Searching films that contain silicon for a given ionisation energy

Among 9 films that contain silicon, one is wanted with an ionisation energy of 5.312 eV, give or take 0.100 eV. The ionisation energy comes from PBE0@PBE calculations in GPAW, run for one candidate at a time. All calculations start from structures that had already been relaxed with LDA. The band gap of each candidate comes from earlier calculations and is collected in the following table.

```
candidate     crystal structure                     film  band gap (eV)
SiGeO4(001)             P-42_1m                   11.1 Å          3.767
Si4SeO7(110)                  –  12 Å, Se at the surface          4.521
Si2GeN4(010)             P2_1/m                    4.4 Å          2.684
SiC(110)            zinc blende          9.2 Å, H-capped          3.620
SiS2(110)                 I-42d                   13.3 Å          4.163
SnSiO4(010)                Cmmm                   12.7 Å          4.266
Si4SO7(110)                   –   12 Å, S at the surface          5.202
Si3Ge(11-20)               P3m1          9.6 Å, H-capped          2.553
SiO2(110)                     –   12 Å, O at the surface          6.593
```

For films that contain silicon, earlier results point to a simple pattern: the band gap and the ionisation energy tend to rise together. A larger band gap mostly means a higher ionisation energy, and the choice follows from that.

A first calculation for Si2GeN4(010) yields an ionisation energy of 7.109 eV. Too high. Moving to a smaller band gap, the next choice is Si3Ge(11-20) (2.553 eV), which yields 5.340 eV. That matches 5.312 eV within the tolerance, so this crystal is the one sought, found after two runs.